Calculations with r2SCAN in the unnamed code are used to find the biaxial strain in the (110) plane at which Mn2AlCo (F-43m) has an in-plane stress of -5.5 GPa, to within 1.0 GPa. At settings other than -3, -1.5, +1.5 and +3 %, no runs could be done.

We start at -3 %, which gives -11.5 GPa.

Up to this point the value was too low. It is known that more stretching needs more tensile stress, so the search moved to +1.5 % and obtained 4.2 GPa.

A linear estimate from the last two runs puts the target at about -1.3 %, so the next run is at -1.5 %, the nearest setting available. It gives -5.2 GPa.

This meets the target within the tolerance, which ended the search.

The following table gives every run from this section in the order of calculation.

| strain (%) | in-plane stress (GPa) |
|---|---|
| -3 | -11.5 |
| 1.5 | 4.2 |
| -1.5 | -5.2 |